Among 12 crystals of space group P6_3/mmc, one with a density of 6.3 g/cm³, within 0.2 g/cm³, is sought. Calculations use WC in SIESTA, one candidate per run. Each candidate's mean atomic mass is known in advance:

```
candidate  mean atomic mass (u)
InCuO2                    52.59
MoP                       63.46
Pd                       106.42
MoN                       54.98
LiNbO2                    32.96
Li3Ag                     32.17
CaHCl                     25.51
CuTe                      95.57
Ti3Al                     42.65
YCuO2                     46.11
AlCuO2                    30.63
MoAs                      85.44
```

Earlier results for crystals of space group P6_3/mmc show that those with a higher mean atomic mass mostly have a higher density. This guides the choice of the next candidate.

The first candidate is Li3Ag, with a density of 3.3 g/cm³. MoP follows, chosen for its higher mean atomic mass of 63.46 u. Result: 7.4 g/cm³. Estimating linearly, the target corresponds to a mean atomic mass of about 55.07 u. MoN, at 54.98 u, is run next and gives 9.2 g/cm³. The rule of thumb fails for MoN: its result is further from the target. Factors besides mean atomic mass play a part. To bring the value down, LiNbO2 (mean atomic mass 32.96 u, so lower) is tried: 5.7 g/cm³. From a straight line through the last two points, the target lies at a mean atomic mass of roughly 36.73 u. Ti3Al, with 42.65 u, comes closest and gives 4.4 g/cm³. For Ti3Al, the result departs from the target despite its mean atomic mass. The search goes on. InCuO2 follows, chosen for its higher mean atomic mass of 52.59 u. Result: 6.3 g/cm³. The result lies within the tolerance, so the search stops at this crystal.